### Target surface energy among films that contain tin

Goal: a surface energy of 0.44 J/m² ± 0.03 J/m² among 16 films that contain tin. Candidates are calculated one by one (MACE-MPA-0, MACE). Each candidate's mean nearest-neighbour distance, taken from earlier calculations, is listed below.

| candidate | crystal structure | film | mean nearest-neighbour distance (Å) |
|---|---|---|---|
| CdCu2Sn(11-20) | P-6m2 | 8.4 Å | 2.5993 |
| MgSn(100) | Pmmn | 7.1 Å | 2.9083 |
| CuAuSn2(11-20) | P-6m2 | 8.6 Å | 2.6607 |
| Ge2SnTeSe2(11-20) | P3m1 | 4.2 Å | 2.6711 |
| SnSiO4(100) | C2 | 5.0 Å | 1.7548 |
| Y2GaSn2As(010) | Amm2 | 8.8 Å | 2.9702 |
| HgSnN2(11-20) | R3m | 5.4 Å | 2.0760 |
| InSn2(100) | P2_1 | 8.9 Å | 3.1244 |
| Cu2SnS3(010) | Cc | 5.7 Å | 2.2874 |
| CaSnO3(0001) | R-3 | 20.3 Å | 2.1259 |
| CaSn(010) | Cmcm | 5.7 Å | 3.1717 |
| CuAuSn(100) | I4/mmm | 4.1 Å | 2.6351 |
| SnSe(110) | rock salt | 12.6 Å | 2.8152 |
| SnO2(010) | Pbca | 4.8 Å | 2.0020 |
| SnGeSiC(11-20) | P3m1 | 5.6 Å | 2.0443 |
| ZnSnP2(110) | I-42d | 7.9 Å | 2.4190 |

The choice is guided by earlier results for films that contain tin: a larger mean nearest-neighbour distance mostly means a lower surface energy.

For Y2GaSn2As(010), tried first, the surface energy comes out at 0.75 J/m².

The result is too high. CaSn(010), with the larger mean nearest-neighbour distance of 3.1717 Å, follows and gives 0.42 J/m².

So this crystal is the one sought.